To find a crystal with a degree of spin polarisation near the Fermi level of 25.4 %, within 3.0 %, among 11 crystals of two elements, we calculate the degree of spin polarisation near the Fermi level of the candidates one by one, with optB88-vdW in VASP 6.6.1. Before these calculations, the structures had been relaxed with a different method, PBE. The table below lists the known mean atomic mass of each candidate.

```json
[
  {"candidate": "CrSb", "structure": "NiAs type", "mean atomic mass (u)": 87},
  {"candidate": "FeNi", "structure": "P4/mmm", "mean atomic mass (u)": 57},
  {"candidate": "FeCo2", "structure": "CdI2 type", "mean atomic mass (u)": 58},
  {"candidate": "CrAs", "structure": "NiAs type", "mean atomic mass (u)": 63},
  {"candidate": "Ni5Pd2", "structure": "Immm", "mean atomic mass (u)": 72},
  {"candidate": "IrRu", "structure": "CsCl type", "mean atomic mass (u)": 147},
  {"candidate": "FeNi", "structure": "CsCl type", "mean atomic mass (u)": 57},
  {"candidate": "Fe2Ni5", "structure": "Immm", "mean atomic mass (u)": 58},
  {"candidate": "HfCo2", "structure": "cubic Laves", "mean atomic mass (u)": 99},
  {"candidate": "FeNi", "structure": "P4mm", "mean atomic mass (u)": 57},
  {"candidate": "Fe5Ni", "structure": "Cmmm", "mean atomic mass (u)": 56}
]
```

We are guided by earlier results for crystals of two elements, in which those with a higher mean atomic mass mostly show a lower degree of spin polarisation near the Fermi level.

First we calculate FeNi (P4/mmm) and obtain 43.7 %. The result exceeds the target. Next comes Ni5Pd2, with a higher mean atomic mass of 72 u, and it gives 79.5 %. Ni5Pd2 did not behave as the rule of thumb predicts, since its result moved away from the target. So the mean atomic mass is not everything, and we continue. We are above the target, so we move to a higher mean atomic mass and take IrRu (147 u). The result is 6.3 %. The result falls short of the target. Next comes HfCo2, with a lower mean atomic mass of 99 u, and it gives 5.2 %. With HfCo2, the value went the wrong way despite the rule of thumb. Evidently the mean atomic mass is not the only factor, and the search goes on. Since the value is too low, we pick a candidate with a lower mean atomic mass. That is CrSb, at 87 u, which yields 26.8 %. CrSb meets the target with 26.8 %, after five runs.